### Finding the pressure that gives Ba2ScCu3O7 (Pmmm) a chosen volume per atom

For Ba2ScCu3O7 (Pmmm), we look for the pressure that gives a volume per atom of 12.49 Å³, to within 0.04 Å³. Each run is an r2SCAN calculation in the unnamed code. Only the settings 0, 2, 4 and 8 GPa are open to calculation, and no values in between can be tried.

The search opens with a run at 8 GPa, which gives 12.05 Å³. So far the value is too low. Physics gives a clear hint here: pressure lowers the volume per atom. Following that hint, we move to 4 GPa and obtain 12.37 Å³. A linear estimate from the last two runs puts the target near 2.5 GPa. The nearest setting we can use is 2 GPa, and it gives 12.56 Å³. Here the search cannot succeed. The target of 12.49 Å³ falls between the results for the adjacent settings 2 GPa and 4 GPa, and neither is within the tolerance. The nearer result belongs to 2 GPa and is 12.56 Å³. A straight-line estimate puts the target at about 2.7 GPa.